# Finding the biaxial strain in the (010) plane that gives Sr2ZrO4 (Pbam) its wanted in-plane stress

At which biaxial strain in the (010) plane does the in-plane stress of Sr2ZrO4 (Pbam) reach 1.917 GPa, within 0.200 GPa? Calculations with MACE-MPA-0+D3(BJ) in MACE 0.3.16 answer this. Only the settings -1, -0.5, +0.5 and +1 % are available for a run, and the search stays within them.

The search begins at -0.5 %, which gives -0.959 GPa. At this point the value is too low. The next run uses +0.5 %, because more stretching needs more tensile stress, and it gives 0.938 GPa. A linear estimate from the last two runs puts the target near +1.02 %. We run the nearest available setting, +1 %, and obtain 1.841 GPa. This lies within the tolerance, so the search stops after three runs.

We now gather the runs described so far into one table, keeping the order in which they are carried out.

```
strain (%)	in-plane stress (GPa)
-0.5	-0.959
0.5	0.938
1	1.841
```